Calculations with r2SCAN+D3(BJ) in VASP are used to find the pressure at which AsI3 (R-3) has a lattice parameter a of 6.9762 Å, within 0.0200 Å. Runs are restricted to 0, 1, 2 and 4 GPa.

At 0 GPa, a value of 7.1932 Å is obtained in the first run.

The value obtained so far is too high. Since pressure usually shortens the lattice parameters, 2 GPa was run next, and 6.9443 Å was obtained.

Since the target falls between the values at 0 GPa and 2 GPa, the next run is made at 1 GPa, between them. It gives 7.0323 Å.

6.9762 Å is bracketed by the results for 1 GPa and 2 GPa, two neighbouring settings, but neither result is within the tolerance, so no setting is found. The nearest result, 6.9443 Å, was obtained for 2 GPa. Interpolation along a straight line between the two gives about 1.6 GPa.